Calculations with optB88-vdW in CP2K determine which strain along [1-100] under uniaxial stress brings the mean nearest-neighbour distance of HgCdSe2 (P3m1) to 2.698 Å, within 0.001 Å. The settings at which a run can be performed are -2.4, -1.2, 0, +1.2 and +2.4 %, and no intermediate values are available.

Run 1 is made at 0 %. Result: 2.703 Å. The current value is too high. Since stretching a crystal usually moves its atoms apart, the next run moves to -2.4 %, which gives 2.694 Å. A straight line through the last two runs reaches the target at about -1.3 %. The nearest available setting is -1.2 %, which gives 2.699 Å. The result matches 2.698 Å within the tolerance. The search ends here.